### Which pressure gives Ni3Si (Cu3Au type) the lattice parameter a we want?

I want the lattice parameter a of Ni3Si (Cu3Au type) to come to 3.428 Å, within 0.001 Å, and I search for the pressure that achieves this with AM05 calculations in VASP. I can only run the calculations at 0, 1.5, 3 and 6 GPa, so the answer must be picked from these settings.

Starting at 0 GPa, I obtain 3.455 Å. The current result is too high. I use the fact that pressure usually shortens the lattice parameters to choose the side, and run 3 GPa. The result is 3.441 Å. I fit a straight line to the last two runs and read off about 5.8 GPa. The run at 6 GPa, the nearest available setting, gives 3.428 Å. This meets the target of 3.428 Å within the tolerance, and the search stops.